Our question concerns ZnSe3N (C2/m): what pressure brings its lattice parameter a to 5.871 Å, give or take 0.006 Å? To find out, we run PBE+D3(BJ) calculations in VASP 6.6.1. The calculations in this exercise can only be run at the following settings: 0, 1.5, 3 and 4.5 GPa.

The first calculation, at 0 GPa, yields 5.914 Å. Since the value is too high and pressure usually shortens the lattice parameters, there is no need to test settings on the other side. The next run, at 3 GPa, produces 5.828 Å. The linear estimate based on the last two runs is about 1.5 GPa. Since 1.5 GPa is the nearest setting we have, we run there and find 5.868 Å. That is close enough to the target of 5.871 Å, and the search stops after three runs.

Here are all the runs from this section, listed in the order they were carried out.

| pressure (GPa) | a (Å) |
|---|---|
| 0 | 5.914 |
| 3 | 5.828 |
| 1.5 | 5.868 |